This entry records a search for the pressure at which AgCl (rock salt) has a density of 6.23 g/cm³, to within 0.04 g/cm³. All runs use revTPSS in VASP 6.6.1. No settings other than 0, 2, 4, 6 and 8 GPa could be computed in this series.

The initial run at 0 GPa returned 5.66 g/cm³. The present result is too low, and because pressure raises the density, the appropriate side of the range is clear. The next run, at 2 GPa, returned 5.87 g/cm³.

A linear estimate from the last two results places the target near 5.4 GPa. The run at 6 GPa, the closest setting available, gave 6.21 g/cm³. The result agrees with the target of 6.23 g/cm³ within the tolerance, so no further runs are needed. The search took three runs.